**Searching crystals that contain selenium for a given effective hole mass**

Calculations with PBE+D3 in VASP, done one candidate at a time, were used to find which of 15 crystals that contain selenium has an effective hole mass of 0.505 mₑ, within 0.020 mₑ. The table lists the band gap for each candidate, from previous calculations.

\begin{tabular}{lr}
\hline
candidate & band gap (eV) \\
\hline
Ga3InSe4 (P3m1) & 0.52 \\
Al4Te2SeS (P3m1) & 1.02 \\
LiSbSe2 (R-3m) & 0.58 \\
Al4Se3S (P3m1) & 1.21 \\
In2SeS (P-6m2) & 0.45 \\
Al2SeS (P-6m2) & 1.27 \\
Ga4TeSeS2 (P3m1) & 0.38 \\
SiSe2 (Ibam) & 1.62 \\
ZnCd3Se4 (P-43m) & 0.70 \\
Na2Se (antifluorite) & 2.15 \\
Al4TeSe2S (P3m1) & 0.86 \\
Al2SeS (R3m) & 1.35 \\
In4Se3S (P3m1) & 0.38 \\
Be3CdSeS3 (R3m) & 0.86 \\
ZnBe3SeS3 (R3m) & 1.50 \\
\hline
\end{tabular}

Previous results for crystals that contain selenium say that a larger band gap mostly means a larger effective hole mass, at least within this group. The search relies on that.

1. The calculated effective hole mass of SiSe2, the first candidate, is 1.353 mₑ.
2. Since the value is too high, a smaller band gap is needed. In4Se3S, with 0.38 eV, gives 0.143 mₑ.
3. From a straight-line estimate the target should lie at a band gap of about 0.75 eV. Next is ZnCd3Se4 (0.70 eV), giving 0.172 mₑ.
4. That is below target. Next is Al2SeS (P-6m2), with a larger band gap of 1.27 eV. Result: 0.557 mₑ.
5. A linear estimate through the last two runs gives about 1.19 eV in band gap. The closest candidate not yet run is Al4Se3S, at 1.21 eV. It gives 0.503 mₑ.

This crystal meets the target within the tolerance. Total: five runs.